Here the search runs over crystals, not settings: 16 crystals that contain phosphorus, each calculated in turn with G0W0@PBE in VASP 6.6.1, until one has a band gap of 3.55 eV within 0.10 eV. The structures used here come from an earlier relaxation with PBE, a different method. This table lists the known mean atomic mass of each candidate.

| candidate | structure | mean atomic mass (u) |
|---|---|---|
| LiCdPO4 | I-4 | 30.6 |
| ScInPN | P3m1 | 51.2 |
| Al2GaP3 | P3m1 | 36.1 |
| AlGaInP3 | Cm | 50.7 |
| Ti2AlPt2P | R3m | 90.6 |
| AlGa3P4 | P-4m2 | 45.0 |
| CoAsP | P2_1 | 54.9 |
| Y4P2S3 | P-43m | 57.1 |
| MgSiP2 | I-42d | 28.6 |
| Ca3PN | Pm-3m | 33.0 |
| SnPN3 | Amm2 | 38.3 |
| AlBPN | P3m1 | 20.7 |
| Al5As2P3 | R3m | 37.8 |
| Al3AsP2 | Pmn2_1 | 36.3 |
| Al4SbAs2P | Pmm2 | 51.3 |
| Li2TaPO6 | P4/m | 32.2 |

Among crystals that contain phosphorus, a higher mean atomic mass mostly goes with a smaller band gap, according to earlier results. This helps us choose.

The first candidate is AlGaInP3, with a band gap of 2.19 eV.

The result is below the target, so we move to a lower mean atomic mass. The crystal Li2TaPO6, at 32.2 u, gives 3.55 eV.

This crystal meets the target within the tolerance, and the search ends after two runs.